The question here is which of 12 crystals that contain caesium has an electronic permittivity of 3.456, within 0.100. The electronic permittivity is calculated with PBEsol in VASP 6.6.1, one candidate at a time.

The band gap of each candidate is known from earlier calculations and is listed below.

```
candidate,structure,band gap (eV)
CsMo2BO8,P-3m1,3.420
CsRbS3,Cmc2_1,1.367
CsLaMoO5,P4/nmm,3.063
CsNaI2O8,R-3m,2.321
CsO,P-62m,1.883
CsKTe,half-Heusler,1.899
CsCdAs3O6,R3,2.489
CsScF4,I-4m2,6.595
CsCl,P6_3/mmc,4.569
Cs2TiAg2S4,P4_2/mcm,1.448
CsNaNb2O6,P4/mmm,1.392
CsNO3,R3m,3.179
```

The choice is guided by what earlier results show for crystals that contain caesium: where the band gap is larger, the electronic permittivity is mostly lower.

The first candidate is CsRbS3, whose electronic permittivity comes out at 4.095.

The result lies above the target, so the search moves to a larger band gap. CsO, at 1.883 eV, gives 3.412.

This is the crystal we were looking for, and the search ends here.